Among 10 crystals that contain arsenic, we look for one with an elastic constant C44 of 22.3 GPa, within 2.0 GPa. The elastic constant C44 is calculated with PBEsol in VASP for one candidate after another.

For each candidate, the table lists the volume per atom from earlier calculations.

```
candidate	volume per atom (Å³)
KSnAs (P6_3mc)	30.95
BAs (zinc blende)	13.63
Al3Bi2As (P3m1)	28.75
Ga3InAs4 (P-43m)	23.99
InAsO4 (I4_1/a)	10.93
Al5SbAs2P2 (I-4m2)	23.04
K3Cu3As2 (R-3m)	23.79
InBAs2 (R3m)	20.41
Ga2BAsP2 (I-4m2)	17.71
Rb2Ca2SbAs (P4mm)	36.95
```

We let earlier results for crystals that contain arsenic guide the choice. In those, a larger volume per atom mostly came with a lower elastic constant C44.

We begin with Ga2BAsP2, for which the calculation gives 70.7 GPa. The value lies above the target. Moving to a larger volume per atom, we calculate Al3Bi2As, whose volume per atom is 28.75 Å³, and get 22.8 GPa. This value is within the tolerance, so this crystal is the one we wanted.